Using the unnamed code with PBEsol, we search for the biaxial strain in the (100) plane that gives W2MoSi6 (C222) a maximum zone-centre phonon frequency without LO shift of 439.3 cm⁻¹, accepting any result within 3.0 cm⁻¹ of this value. The setup permits computations at -2.4, -1.2, 0, +1.2 and +2.4 %, and no further settings are included in the series.

A first calculation at 0 % gives a value of 421.8 cm⁻¹. The result lies below the target. One run alone does not reveal the direction in which to move, so we try -1.2 % next and obtain 438.2 cm⁻¹. That is close enough to the target, so the search stops at this point, having taken two runs.